An ionisation energy of 5.31 eV, to within 0.09 eV, is sought among 13 films with (110) faces. One candidate at a time is calculated with PBEsol in GPAW.

The table below lists the candidates together with their mean nearest-neighbour distance, as obtained in earlier calculations.

| candidate | crystal structure | film | mean nearest-neighbour distance (Å) |
|---|---|---|---|
| Pb3Te2Se(110) | I4/mmm | 12.7 Å | 2.977 |
| ZrGeTe4(110) | Cmc2_1 | 11.5 Å | 2.719 |
| HfGeTe4(110) | Cmc2_1 | 7.7 Å | 2.711 |
| Ta2O5(110) | Cmmm | 7.4 Å | 1.888 |
| LiI(110) | rock salt | 6.3 Å | 2.877 |
| Sc2InN3(110) | I4/mmm | 4.5 Å | 2.157 |
| CsBr(110) | CsCl type | 18.0 Å | 3.648 |
| CdS(110) | zinc blende | 12.5 Å | 2.478 |
| SnSeS(110) | Imma | 5.3 Å | 2.518 |
| CuCl(110) | zinc blende | 7.5 Å | 2.244 |
| InSb(110) | zinc blende | 13.9 Å | 2.805 |
| GeO2(110) | I-42d | 5.4 Å | 1.720 |
| Cs2NaFeF6(110) | Fm-3m | 6.1 Å | 2.165 |

Earlier results for films with (110) faces show that a larger mean nearest-neighbour distance mostly goes with a lower ionisation energy. This is used to guide the choice of candidates.

For Pb3Te2Se(110), the first candidate, an ionisation energy of 4.58 eV is calculated. As the value lies below the target, HfGeTe4(110) is selected, having a smaller mean nearest-neighbour distance of 2.711 Å. It gives 4.85 eV. By a straight line through the last two points, the target lies near a mean nearest-neighbour distance of 2.258 Å. CuCl(110), with 2.244 Å, comes closest and gives 5.29 eV. The search is ended here, since this crystal is the one sought. It was found after three runs.